Locating the pressure at which CaZn2Sb2 (P-3m1) reaches a target lattice parameter a

Calculations with r2SCAN in GPAW determine the pressure at which CaZn2Sb2 (P-3m1) has a lattice parameter a of 4.314 Å, to within 0.006 Å. The available settings are limited to 0, 1.5, 3 and 6 GPa.

Starting at 0 GPa, the calculation gives 4.435 Å.

The result so far is too high, and pressure usually shortens the lattice parameters. This points to 1.5 GPa, which gives 4.399 Å.

A straight line through the last two runs reaches the target at about 5.0 GPa. The nearest available setting, 6 GPa, gives 4.311 Å.

The target was 4.314 Å. This result is within tolerance, and the search stops here.